### Which of the crystals that contain lead has the wanted volume per atom

Which of 10 crystals that contain lead has a volume per atom of 12.6 Å³, within 0.6 Å³? The volume per atom is calculated for one candidate at a time with r2SCAN in VASP 6.6.1. The table below lists the mean atomic mass of each candidate, which is already known.

| candidate | mean atomic mass (u) |
|---|---|
| Ge2SnPb (Pmn2_1) | 118 |
| Pb3SeS2 (I4/mmm) | 127 |
| Na9Pb4 (Cmcm) | 80 |
| SiPbC2 (P6_3mc) | 65 |
| Mg2PbSe2S (Cmc2_1) | 74 |
| SnPbTeSe (Pm) | 133 |
| Li2CdPb (Heusler) | 83 |
| CdAg2Pb (Heusler) | 134 |
| GaPbBO4 (Pnma) | 50 |
| CdSn2Pb3S6 (Cmmm) | 97 |

To decide which candidate to try, we use what is known about crystals that contain lead. Earlier results show that those with a higher mean atomic mass mostly have a larger volume per atom.

Candidate 1 is SnPbTeSe, with a calculated volume per atom of 32.7 Å³.

To lower the result, we choose a lower mean atomic mass. The candidate GaPbBO4 (50 u) gives 12.3 Å³.

This matches the target of 12.6 Å³ within the tolerance, so this crystal is the one we are looking for.